At which pressure does the Fermi velocity of Hf2Ag (I4/mmm) reach 4.811 ×10⁵ m/s, within 0.010 ×10⁵ m/s? Calculations with PBEsol in VASP should answer this. Calculations can be done at 0, 1.5, 3 and 6 GPa and at no other setting.

The first run, at 0 GPa, gives 4.700 ×10⁵ m/s. We started at the end of the range, and the result came out too low. That leaves settings on one side only. Next is 3 GPa, which gives 4.805 ×10⁵ m/s. So the setting is 3 GPa, giving 4.805 ×10⁵ m/s against a target of 4.811 ×10⁵ m/s. In total the search took two runs.